Determination of the biaxial strain in the (0001) plane required for a target density in In4Te2SeS (P3m1)

The biaxial strain in the (0001) plane at which the density of In4Te2SeS (P3m1) reaches 5.791 g/cm³, within 0.020 g/cm³, was determined from LDA calculations performed with CP2K 2026.2. The available settings are restricted to -3, -2, -1 and 0 %.

A first run at -3 % gave 5.833 g/cm³.

The value obtained so far was too high. Since stretching a crystal usually lowers its density, the search moved to -1 %, which gave 5.681 g/cm³.

From a straight line through the two most recent points, the target is expected at about -2.4 %. The run at -2 %, the nearest available setting, yielded 5.754 g/cm³.

No setting was found that meets the tolerance. The results for -3 % and -2 %, two neighbouring settings, lie on either side of 5.791 g/cm³. With 5.754 g/cm³, -2 % comes closest. Interpolating linearly between the two results gives an estimate of about -2.5 %.